The aim is to find the share of Ga replaced by Al at which GaSb (zinc blende) has a band gap of 0.39 eV, to within 0.02 eV. Each run uses PBE in VASP 6.6.1. No setting other than 0, 50, 75 and 100 % is available for a run.

The first run, at 100 %, gives 1.22 eV. A value too high at the extreme setting leaves settings on one side only. Of these, 75 % comes next. Its result is 0.40 eV. This meets the tolerance. The search is complete.